Which of 13 crystals that contain titanium has a volume per atom of 14.633 Å³, within 0.200 Å³? Candidates are calculated one after another with r2SCAN in VASP. For every candidate the mean atomic mass is already available:

| candidate | mean atomic mass (u) |
|---|---|
| Ti2NiIr (Heusler) | 87 |
| HfTiSi2Ge2 (F222) | 71 |
| ZrHf2Ti2O10 (R3m) | 47 |
| TiNbCu2 (P4mm) | 67 |
| TiFe2O4 (spinel) | 32 |
| TiGe2 (Fddd) | 64 |
| TiSi3O8 (P2/m) | 22 |
| Ti3Ni4 (R-3) | 54 |
| SrZrTi2O6 (P4/mmm) | 37 |
| TiAlCu6 (Pmm2) | 57 |
| Zr2HfTiO8 (I-4) | 45 |
| Ti3TaW4 (Cmmm) | 132 |
| TiZnN2 (I-42d) | 35 |

The choice is guided by earlier results for crystals that contain titanium: those with a higher mean atomic mass mostly have a larger volume per atom. The search opens with HfTiSi2Ge2, whose volume per atom comes out as 15.891 Å³. Since the result exceeds the target, TiAlCu6 follows, its mean atomic mass being lower at 57 u. The result is 12.349 Å³. The last two points, taken on a straight line, suggest a mean atomic mass of about 66 u. The best remaining match is TiNbCu2, with 67 u, and its result is 14.578 Å³. That value meets the target of 14.633 Å³, so this crystal is the one looked for.